To find a crystal among 11 single layers whose minimum direct gap equals 5.238 eV within 0.100 eV, we calculated the minimum direct gap candidate by candidate using PBE+D3(BJ) in SIESTA.

The candidates and their mean nearest-neighbour distance, taken from earlier calculations, are summarised in the following table.

| candidate | mean nearest-neighbour distance (Å) |
|---|---|
| BiAsTe2Se | 2.94 |
| GaTe | 2.58 |
| Bi3SbS6 | 2.76 |
| ZnCd2Cl6 | 2.56 |
| BiSbTe2Se | 3.04 |
| ZnBi2Se4 | 2.80 |
| BaSn2PbF8 | 2.26 |
| Bi3SbTe6 | 3.08 |
| MgCdCl4 | 2.56 |
| Mg2ZnCl6 | 2.50 |
| BiSb3Te6 | 3.05 |

Earlier results for single layers link a larger mean nearest-neighbour distance to a smaller minimum direct gap in most cases, and this tendency served as a guide in choosing among them.

The first candidate, ZnCd2Cl6, gives a minimum direct gap of 4.273 eV. As the value lies below the target, the search continued with Mg2ZnCl6, which has a smaller mean nearest-neighbour distance of 2.50 Å and gives 5.193 eV. This candidate is accordingly the crystal in question, which brought the search to an end.